Biaxial strain in the (110) plane and the volume per atom of Li2O (antifluorite)

At which biaxial strain in the (110) plane does the volume per atom of Li2O (antifluorite) reach 8.100 Å³, within 0.030 Å³? Calculations with PBEsol in VASP answer this question. Runs are restricted to 0, +1.2, +2.4 and +3.6 %, and no intermediate settings can be computed.

The search begins at 0 %, which gives 8.035 Å³. It is known that stretching a crystal usually gives it more volume. As the current value is too low, the next setting is +2.4 %, and it gives 8.339 Å³.

The target lies between the results at 0 % and +2.4 %, so the next run is at +1.2 %, between them. It gives 8.186 Å³. Although 8.100 Å³ lies between the results for 0 % and +1.2 %, two neighbouring settings, neither is within the tolerance, and the search stops without a match. The nearer is 0 %, giving 8.035 Å³. Linear interpolation between them reaches the target at about +0.5 %.